## Identifying, among crystals that contain palladium, a crystal with a given basal-plane product of resistivity and mean free path

Which of 15 crystals that contain palladium comes to a basal-plane product of resistivity and mean free path of 7.8 ×10⁻¹⁶ Ω m², within 0.3 ×10⁻¹⁶ Ω m², was determined through successive PBEsol calculations in VASP 6.6.1, one candidate per run. The Fermi velocity of each candidate is known from earlier calculations and is listed in the following table.

<table>
<tr><th>candidate</th><th>structure</th><th>mean Fermi velocity (×10⁵ m/s)</th></tr>
<tr><td>NiPd</td><td>P-3m1</td><td>2.055</td></tr>
<tr><td>CoNi2Pd</td><td>I-4m2</td><td>2.688</td></tr>
<tr><td>CuPdSn2</td><td>P-3m1</td><td>10.133</td></tr>
<tr><td>Li2Pd</td><td>P6/mmm</td><td>8.368</td></tr>
<tr><td>Pd2SiGe</td><td>P4/mmm</td><td>6.631</td></tr>
<tr><td>MnCoPdPt</td><td>P4mm</td><td>3.090</td></tr>
<tr><td>NiPdSn2</td><td>P-3m1</td><td>7.510</td></tr>
<tr><td>PdPt3</td><td>P4/mmm</td><td>3.282</td></tr>
<tr><td>AuPdSiSb</td><td>P3m1</td><td>8.350</td></tr>
<tr><td>PdPt2</td><td>P-3m1</td><td>3.546</td></tr>
<tr><td>AgPdSnSb</td><td>P3m1</td><td>8.554</td></tr>
<tr><td>CoPd</td><td>P4/mmm</td><td>3.232</td></tr>
<tr><td>NiPdPt</td><td>P3m1</td><td>3.046</td></tr>
<tr><td>NbPd3</td><td>I4/mmm</td><td>4.586</td></tr>
<tr><td>Pd3Mo</td><td>I4/mmm</td><td>3.761</td></tr>
</table>

Among crystals that contain palladium, a higher Fermi velocity has in earlier results mostly gone with a larger basal-plane product of resistivity and mean free path, which served as a guide in choosing the next candidate.

1. Starting with Pd2SiGe, the calculation gives a basal-plane product of resistivity and mean free path of 9.3 ×10⁻¹⁶ Ω m².
2. Since the value exceeds the target, the next candidate is NbPd3, whose Fermi velocity is lower at 4.586 ×10⁵ m/s. Its result is 11.5 ×10⁻¹⁶ Ω m².
3. For NbPd3, the value went in the opposite direction to that expected, so the Fermi velocity alone does not determine the outcome. As the value is above the target, NiPd is chosen next for its lower Fermi velocity of 2.055 ×10⁵ m/s, and it gives 5.3 ×10⁻¹⁶ Ω m².
4. A straight line through the last two results puts the target at a Fermi velocity of about 3.076 ×10⁵ m/s. Of the remaining candidates, MnCoPdPt comes closest with 3.090 ×10⁵ m/s, and it gives 7.4 ×10⁻¹⁶ Ω m².
5. Drawing a straight line through the last two points suggests a Fermi velocity of roughly 3.287 ×10⁵ m/s, and PdPt3, at 3.282 ×10⁵ m/s, is the closest candidate left. Its value is 3.9 ×10⁻¹⁶ Ω m².
6. The result for PdPt3 moved away from the target, contrary to the rule of thumb, which shows that the Fermi velocity is not the only factor. Since the value falls short of the target, the next candidate is Pd3Mo, whose Fermi velocity is higher at 3.761 ×10⁵ m/s. Its result is 7.7 ×10⁻¹⁶ Ω m².

This crystal is therefore the one that was sought, and the search ended there.